Here 10 crystals that contain scandium are searched for a band gap of 4.162 eV, within 0.200 eV. HSE06 runs in the unnamed plane-wave code take them one after another. Known from earlier calculations, the volume per atom values of the candidates are as follows.

```
candidate         structure  volume per atom (Å³)
Sc2AlSi2               Immm                  17.4
Sc4O                  Pm-3m                  19.0
ScCrO3                  R3c                  10.5
MgSc3O                Pm-3m                  17.9
ScN             zinc blende                  14.4
Ca2ScRuO6             Fm-3m                  12.2
BaScO3     cubic perovskite                  14.5
Sc2Se3                 Pnma                  21.1
YSc3O6               Pmn2_1                  11.1
ScZnAu6              P4/mmm                  17.5
```

In earlier results on crystals that contain scandium, volumes per atom and band gaps mostly move in opposite directions: a larger volume per atom, a smaller band gap. That guides the choice.

The first candidate is Sc2AlSi2. Its band gap comes out as 0.000 eV. Below target, so ScCrO3 is chosen for its smaller volume per atom of 10.5 Å³. It yields 4.623 eV. Linear estimate from the last two results: a volume per atom near 11.2 Å³. Of the remaining candidates, YSc3O6, at 11.1 Å³, comes nearest. Result: 4.280 eV. The search ends here, after three runs. This crystal is the one sought.